## Mg2TiSn3O10 (Cm): the minimum direct gap as a function of the biaxial strain in the (001) plane

For Mg2TiSn3O10 (Cm), the minimum direct gap is to be brought to 2.61 eV, within 0.02 eV, by varying the biaxial strain in the (001) plane. Calculations with LDA in VASP 6.6.1 supply the values. Only the settings 0, +0.75, +1.5 and +2.25 % can be computed.

Run one is made at 0 % and gives 2.85 eV.

A value too high at the extreme setting leaves settings on one side only. Of these, +1.5 % comes next. Its result is 2.62 eV. This is within the tolerance, and the search ends.